**The mean nearest-neighbour distance of Al2PN (R3m) as a function of thickness of a film with (11-20) faces**

At which thickness of a film with (11-20) faces does the mean nearest-neighbour distance of Al2PN (R3m) come to 1.938 Å, within 0.003 Å? We answer this with calculations using PBE in GPAW 26.7.0. The settings available for the runs were 3.5, 5.2, 7 and 8.7 Å, and no others.

Our first run is at 8.7 Å, and it comes out at 1.997 Å. Our first run used the outermost setting there is, and the value it gave is too high. That leaves just one side to explore, so we move on to 5.2 Å, which yields 1.982 Å.

We are closer, but not there yet, so we continue in the same direction to 3.5 Å, which gives 1.939 Å. Since the result now agrees with the target within the tolerance, no further runs are needed.